# Search over biaxial strain in the (001) plane for a target mean nearest-neighbour distance of Rb2Se (antifluorite)

The aim was to find the biaxial strain in the (001) plane at which the mean nearest-neighbour distance of Rb2Se (antifluorite) reached 3.428 Å, within 0.002 Å. This was answered with PBEsol calculations in Quantum ESPRESSO. Only the settings -0.75, 0, +0.75 and +1.5 % were available for the runs.

The first run, at 0 %, gave 3.439 Å. The next setting, -0.75 %, was chosen on the side indicated by the fact that stretching a crystal usually moves its atoms apart, as the value so far was too high. It gave 3.428 Å. With this the target was reached within the tolerance. The search took two runs in total.